Locating a crystal with a set effective hole mass among crystals of three elements

Among 14 crystals of three elements, an effective hole mass of 0.423 mₑ, within 0.050 mₑ, is sought. Each candidate is calculated in turn with PBEsol in CP2K. Geometries come from a prior relaxation with PBE. The table gives the minimum direct gap of every candidate from earlier calculations.

```
candidate        minimum direct gap (eV)
Ti5SnN8 (R-3m)                     0.761
Hf5SnN8 (R-3m)                     1.570
Al2AsP (C2)                        1.429
PbZrO3 (I4/m)                      2.306
Sc3In2N5 (R-3m)                    1.792
HfSiO4 (C2)                        4.922
Zr5SnN8 (R-3m)                     1.214
MgSiO3 (R3c)                       4.773
Zn4CdS5 (I-4m2)                    1.482
Al4SbAs3 (Cm)                      0.911
AlGa4P5 (Cm)                       1.725
Ag3SbS3 (R3c)                      1.412
Al6GaAs7 (R3m)                     1.074
Zr3HfS8 (Amm2)                     0.879
```

The choice is guided by earlier results for crystals of three elements: a larger minimum direct gap usually comes with a larger effective hole mass.

AlGa4P5 is calculated first and gives 0.215 mₑ.

The result lies below the target, so PbZrO3 is tried next, as its minimum direct gap is larger (2.306 eV). It gives 1.124 mₑ.

Following a linear estimate, the target should lie at a minimum direct gap of about 1.858 eV. No remaining crystal is closer to this than Sc3In2N5, at 1.792 eV. Its result is 0.400 mₑ.

This is within the tolerance, and the search stops at this crystal after three runs.